### Selection by formation energy from crystals that contain zinc

Among 11 crystals that contain zinc, which one has a formation energy of -0.4632 eV/atom to within 0.0300 eV/atom? I find out by calculating candidates one by one with PBE+D4, in CP2K. The table below gives the known mean atomic mass of all candidates.

```
candidate    structure  mean atomic mass (u)
ZnHg3            Fm-3m                166.79
Zn3CdS4           Amm2                 54.60
Zn2CdSe2S        I-4m2                 72.20
SrZnAlSi2         P3m1                 47.23
ZnCd3Te2S2        Cmm2                 90.24
ZnCdTe2           P3m1                108.25
Zn2HgSe2S        I-4m2                 86.89
ZnCd3Te2Se2       Cmm2                101.97
MgZnH4O4          P2/m                 15.77
MgZn2Se3         I-4m2                 65.33
MgZnSe2             Cm                 61.91
```

I choose candidates with the help of earlier results for crystals that contain zinc: in these, the mean atomic mass and the formation energy mostly rise together, so a higher mean atomic mass points to a higher formation energy.

Beginning with ZnCd3Te2S2, I get -0.5364 eV/atom.

To bring the value up I take ZnCd3Te2Se2, whose mean atomic mass of 101.97 u is higher. It yields -0.4654 eV/atom.

This crystal meets the target of -0.4632 eV/atom, so the search ends here.